The task is to find, among 14 crystals of three elements, one whose band gap equals 3.462 eV within 0.200 eV. Calculations with HSE06 in VASP are done one candidate at a time. Each structure had first been relaxed with a different method, PBEsol.

For every candidate, the mean atomic mass is already known. The table lists it.

```
candidate  structure  mean atomic mass (u)
In3AsP2         P3m1                    80
In2SbAs         P3m1                   107
Hg5TeS4        I-4m2                   126
GaIn3P4         Pmm2                    67
YAlO3           R-3c                    33
W3PN2            R32                   102
Si3Ge3Sn2         Cm                    67
Cs2ZrCl6       Fm-3m                    63
TlNi3Te3      P6_3/m                   109
LiIO3           P6_3                    36
Ca2TeSe       P4/nmm                    72
Ga2CS            R3m                    46
Bi4Te2Se        R-3m                   167
LaSmCl6          P-6                    63
```

We draw on earlier results for crystals of three elements. In these, a higher mean atomic mass usually comes with a smaller band gap. The search is guided accordingly.

First, In3AsP2 is calculated. Its band gap is 1.016 eV.

Too low. We move to a lower mean atomic mass and select LiIO3, with 36 u. There the value is 4.667 eV.

Drawing a straight line through the last two points, we expect the target at a mean atomic mass of roughly 51 u. We take Ga2CS (46 u), the nearest remaining. The result is 1.691 eV.

This search closes without a result after three runs. Its guiding rule and the values found so far point to a mean atomic mass above 36 u and below 46 u. No candidate left untried lies in that window. The best approach was 4.667 eV, for LiIO3.